The aim is to find, among 13 crystals that contain oxygen, a crystal whose effective electron mass is 0.34 mₑ within 0.03 mₑ. We calculate one candidate after another, using LDA in SIESTA.

From earlier calculations, the band gap of each candidate is already known, and the table below lists these values.

```
candidate           structure  band gap (eV)
Sr2ZrHfO6                I4/m            3.9
SrHfO3       cubic perovskite            3.6
Al2PbO4                  Ama2            3.7
ScZn3InO6                 R3m            1.6
BaCa3Zr4O12             P-42m            3.7
SrTiO3       cubic perovskite            1.8
TaAgO3       cubic perovskite            1.7
SrSn2PbO6              P4/mmm            1.2
BaTaNO2                  P4mm            0.6
Mg2Zn3O5                  R3m            1.6
ZnIn2SiO6                I4/m            0.8
BaZrSnPbO6               Pmm2            3.1
BSbO4                I4_1/amd            1.1
```

To choose the next candidate, we rely on a trend seen in earlier results for crystals that contain oxygen: a larger band gap mostly comes with a larger effective electron mass.

The first candidate is BaZrSnPbO6, and its effective electron mass comes out as 0.45 mₑ. That is too high, so next comes a crystal with a smaller band gap: SrTiO3, whose band gap is 1.8 eV. It gives 0.51 mₑ. The rule of thumb fails for SrTiO3, whose result lies further from the target. So the band gap is not all that counts. We continue. To bring the result down, we choose BSbO4, whose band gap is smaller at 1.1 eV. The calculation gives 0.26 mₑ. From the last two results, a straight line reaches the target at a band gap of about 1.3 eV. We take SrSn2PbO6 (1.2 eV), the nearest remaining candidate, and get 0.21 mₑ. The result for SrSn2PbO6 moved away from the target, against the rule of thumb, so the band gap is not all that counts. We carry on with the search. To bring the result up, we choose TaAgO3, whose band gap is larger at 1.7 eV. The calculation gives 0.33 mₑ. Its value matches the target of 0.34 mₑ within the tolerance, so this is the crystal the search was meant to find.